Runs with SevenNet-l3i5 in SevenNet determine the share of Si replaced by Sn at which TiSi3O8 (P3m1) has a volume per atom of 19.064 Å³, within 0.500 Å³. Runs are possible at 0, 33.3, 66.7 and 100 % only.

The search begins at 33.3 %, which yields 21.820 Å³.
The result lies above the target. A second run at 0 % shows the direction and gives 19.013 Å³.
With this result inside the tolerance, the search concludes after two runs.